Searching among crystals that contain silver for a crystal with a chosen maximum zone-centre phonon frequency without LO shift

Calculations at the LDA level in GPAW are used here to find, one by one, which of 13 crystals that contain silver has a maximum zone-centre phonon frequency without LO shift of 696 cm⁻¹, within 10 cm⁻¹. Listed here is mean nearest-neighbour distance for the candidates, as found in earlier calculations.

\begin{tabular}{lr}
\hline
candidate & mean nearest-neighbour distance (Å) \\
\hline
MgAg (CsCl type) & 2.80 \\
Ag2S (antifluorite) & 2.60 \\
MgAgSn (half-Heusler) & 2.75 \\
LiAgS (half-Heusler) & 2.53 \\
Ti2InAg (P4mm) & 2.77 \\
Cu3AgO2 (Cmce) & 1.85 \\
NbAg3S4 (P-43m) & 2.38 \\
LiAgTe (half-Heusler) & 2.74 \\
Li2AlAg (Heusler) & 2.64 \\
Na2AgI3 (P-3m1) & 3.05 \\
Ba2AgAuBi2 (P-6m2) & 3.06 \\
HfAg3C (Pm-3m) & 2.30 \\
NiAg (WC type) & 2.64 \\
\hline
\end{tabular}

Guiding the choice is a rule from earlier results for crystals that contain silver: as mean nearest-neighbour distance rises, maximum zone-centre phonon frequency without LO shift mostly falls.

Starting with NiAg, the calculation gives 255 cm⁻¹.

Too low. Next is Cu3AgO2, whose mean nearest-neighbour distance of 1.85 Å is smaller, with a result of 691 cm⁻¹.

That matches 696 cm⁻¹ closely enough, so the search stops after two runs.